Which of the films with (11-20) faces that contain sulfur comes closest to the wanted ionisation energy

Candidates from a set of 9 films with (11-20) faces that contain sulfur are calculated in turn, with PBEsol in VASP 6.6.1, until one has an ionisation energy within 0.1 eV of 5.1 eV. Earlier calculations give the mean nearest-neighbour distance for every candidate. The values are as follows.

```
candidate,crystal structure,film,mean nearest-neighbour distance (Å)
BaS(11-20),NiAs type,6.6 Å,3.020
MgHg2S3(11-20),P3m1,8.2 Å,2.442
Mg3TeSeS(11-20),P3m1,8.5 Å,2.499
Mg2Zn3S5(11-20),R3m,7.7 Å,2.304
LiInS2(11-20),–,"8 Å, S at the surface",2.447
CaMgS2(11-20),R-3m,7.7 Å,2.522
Mg3ZnS4(11-20),R-3m,7.3 Å,2.388
Zn3Cd2Te2S3(11-20),R3m,4.1 Å,2.353
Zr2HfS6(11-20),P-3m1,4.7 Å,2.485
```

The choice is guided by earlier results for films with (11-20) faces that contain sulfur. In these, a larger mean nearest-neighbour distance mostly accompanies a lower ionisation energy.

The search starts with Zn3Cd2Te2S3(11-20), which gives 5.8 eV.

This is too high, so a crystal with a larger mean nearest-neighbour distance is next: CaMgS2(11-20), with 2.522 Å. It gives 4.8 eV.

A linear estimate places the target at a mean nearest-neighbour distance of about 2.471 Å. Among those not yet calculated, Zr2HfS6(11-20) comes closest with 2.485 Å. It yields 5.1 eV.

This crystal fulfils the condition. The search ends after three runs.